This search looks for a crystal among 11 crystals of space group R-3m that contain fluorine whose band gap comes to 1.81 eV, to within 0.30 eV. Each is calculated in turn with MS2 in VASP 6.6.1. The crystal structures used here had been relaxed with PBEsol.

Available beforehand: mean atomic mass for every candidate.

```
candidate,mean atomic mass (u)
K2Na3F5,24.2
Co2PF,42.0
YOF,41.3
Na3Li2F5,17.8
InOF,49.9
Ag4AsF,87.6
Na3Ag2F5,38.0
LaOF,58.0
SnPbF4,67.0
LuOF,70.0
SrSnF4,47.1
```

Guide for the selection: in earlier results for crystals of space group R-3m that contain fluorine, mean atomic masses and band gaps mostly move in opposite directions.

Run 1, Co2PF: 0.00 eV.

The result is below target, so K2Na3F5, with a lower mean atomic mass of 24.2 u, is next. It gives 6.54 eV.

The last two points, joined by a straight line, reach the target at mean atomic mass ≈ 37.1 u. Next Na3Ag2F5 (38.0 u): 1.70 eV.

That matches the target of 1.81 eV, so this crystal is the answer. Search closed after three runs.